Using SevenNet-0 in SevenNet, I searched for the biaxial strain in the (10-10) plane at which MgCdSn2O6 (R3) has a density of 6.147 g/cm³, with a tolerance of 0.008 g/cm³. Only a fixed set of settings was available for the calculations, namely -0.75, 0, +0.75 and +1.5 %, so the answer has to be one of these.

Starting at 0 % gives a value of 6.196 g/cm³.

It is known that stretching a crystal usually lowers its density. As the result up to this point was too high, this pointed towards +0.75 %, which gave 6.144 g/cm³.

This is close enough to 6.147 g/cm³ to meet the tolerance, and so the search ended.